Here we search for one setting. What share of Rb replaced by Cs brings the lattice parameter a of RbCl (CsCl type) to 3.9379 Å? We accept any result within 0.0090 Å. The runs use Quantum ESPRESSO with PBEsol. Runs are possible at 0, 25, 50, 75 and 100 %, and at no other setting.

We begin with a run at 75 %. It returns 4.0266 Å. The result lies above the target. One run gives no direction, so we test 25 %. That gives 3.9396 Å. This is close enough to the target of 3.9379 Å. We stop here.